Task: find the strain along [001] under uniaxial stress at which the volume per atom of Cu6SnSb (Pmm2) reaches 14.756 Å³, within 0.010 Å³. Calculations with PBE in VASP answer this. At -1.5, 0, +1.5 and +3 % a run is possible, and at no other setting.

A first calculation at 0 % returns 14.833 Å³. Because stretching a crystal usually gives it more volume, a value that is too high calls for a move toward -1.5 %. There the result is 14.755 Å³. That is within the tolerance of the target, so the search ends.